Locating, among crystals that contain zinc, a crystal of given shear modulus

Which of 12 crystals that contain zinc reaches a shear modulus of 108.46 GPa, within 1.00 GPa? To answer this, I computed the shear modulus of one candidate at a time with PET-OMAD-S in UPET 0.3.1. From earlier calculations, I compiled the mean nearest-neighbour distance of all candidates, as listed below.

```json
[
  {"candidate": "Zn4TeO3", "structure": "P-43m", "mean nearest-neighbour distance (Å)": 2.098},
  {"candidate": "Mg4ZnSb", "structure": "R-3m", "mean nearest-neighbour distance (Å)": 2.749},
  {"candidate": "Zn3CdTe2Se2", "structure": "Cmm2", "mean nearest-neighbour distance (Å)": 2.533},
  {"candidate": "Cu2ZnSnS4", "structure": "I-42m", "mean nearest-neighbour distance (Å)": 2.299},
  {"candidate": "Zn4Si3GeN8", "structure": "P-4", "mean nearest-neighbour distance (Å)": 1.830},
  {"candidate": "Zn2Cd3HgTe6", "structure": "Cm", "mean nearest-neighbour distance (Å)": 2.710},
  {"candidate": "ZnBeS2", "structure": "I-42d", "mean nearest-neighbour distance (Å)": 2.157},
  {"candidate": "ZnCd2Se3", "structure": "I-4m2", "mean nearest-neighbour distance (Å)": 2.545},
  {"candidate": "Zn7CdTe2S6", "structure": "P3m1", "mean nearest-neighbour distance (Å)": 2.366},
  {"candidate": "Zn4Te2SeS", "structure": "R3m", "mean nearest-neighbour distance (Å)": 2.457},
  {"candidate": "Zn2CdSe2S", "structure": "I-4m2", "mean nearest-neighbour distance (Å)": 2.427},
  {"candidate": "ZnHgSeS", "structure": "P3m1", "mean nearest-neighbour distance (Å)": 2.442}
]
```

Earlier results for crystals that contain zinc show that those with a larger mean nearest-neighbour distance mostly have a lower shear modulus. I used this trend to guide the choice of candidates. My first calculation was for Zn2Cd3HgTe6, giving 15.35 GPa. This is too low, so I turned to a crystal with a smaller mean nearest-neighbour distance: Zn4Si3GeN8, whose mean nearest-neighbour distance is 1.830 Å. It gave 108.65 GPa. The crystal thus meets the criterion, and the search was complete after two runs.